### Matching a wanted minimum direct gap with one of the crystals that contain germanium

Suppose we need a minimum direct gap of 0.425 eV, within 0.100 eV, and have 14 crystals that contain germanium to choose from. Using r2SCAN in GPAW, we calculate the minimum direct gap of one candidate after another.

Each candidate's volume per atom is known from earlier calculations and is shown below.

| candidate | structure | volume per atom (Å³) |
|---|---|---|
| SiGe3O8 | P2/m | 8.962 |
| ZnCu2GeS4 | I-42m | 18.586 |
| ZnCdGe2P4 | I-4 | 21.164 |
| Ge4Sn3Te6Se | Cm | 29.307 |
| GeO2 | P6_422 | 16.511 |
| GePbC2 | P-4m2 | 14.865 |
| Si3Ge4Sn | P-43m | 23.056 |
| ZnAg2GeS4 | I-42m | 21.459 |
| BeGeAs2 | I-42d | 19.835 |
| ZnGeO3 | Pnma | 9.278 |
| Si2GeSnO8 | Immm | 9.234 |
| GeSe | wurtzite | 28.391 |
| Si7Ge | P-43m | 20.520 |
| SiGe3O8 | R-3 | 8.302 |

Earlier results for crystals that contain germanium show that those with a larger volume per atom mostly have a smaller minimum direct gap. We use this to guide the choice. Starting with Si2GeSnO8, we get a minimum direct gap of 3.354 eV. Since the value is too high, the next candidate has a larger volume per atom: Ge4Sn3Te6Se with 29.307 Å³, giving 0.435 eV. This is the crystal we were looking for.